## Finding the strain along [110] under uniaxial stress that gives La2MnCoSi2 (P-4m2) a chosen mean nearest-neighbour distance

At which strain along [110] under uniaxial stress does the mean nearest-neighbour distance of La2MnCoSi2 (P-4m2) come to 2.5577 Å, within 0.0010 Å? We answer this with PBEsol calculations in Quantum ESPRESSO. Only the following settings can be computed: 0, +1.2, +2.4 and +3.6 %.

At +1.2 %, the first run yields 2.5496 Å.

The value so far is too low. We know that stretching a crystal usually moves its atoms apart. The next setting is therefore +2.4 %. It gives 2.5549 Å.

The value moved toward the target but fell short of it. We go further, to +3.6 %. The result is 2.5607 Å.

The search ends without a match. Neighbouring settings +2.4 % and +3.6 % bracket the target 2.5577 Å. Both results lie outside the tolerance. Setting +2.4 % comes closest, with 2.5549 Å. Interpolating between the two gives about +3.0 %.